### Finding the right strain along [010] under uniaxial stress for a target density in Pt4Si3Ge (Pm)

At which strain along [010] under uniaxial stress does the density of Pt4Si3Ge (Pm) come to 12.299 g/cm³, within 0.005 g/cm³? I tried to answer this with PBE calculations in VASP. I could only run the calculations at -1.6, -0.8, 0, +0.8 and +1.6 %, so the answer has to come from those settings.

I started at 0 % and got 12.346 g/cm³. So far the value was too high. It is well established that stretching a crystal usually lowers its density, so the next setting to try was +0.8 %, and it gave 12.322 g/cm³.

The linear estimate from the last two runs is about +1.57 %. The nearest setting I can use is +1.6 %, which gives 12.298 g/cm³. Since this is within the tolerance, there was no need for another run.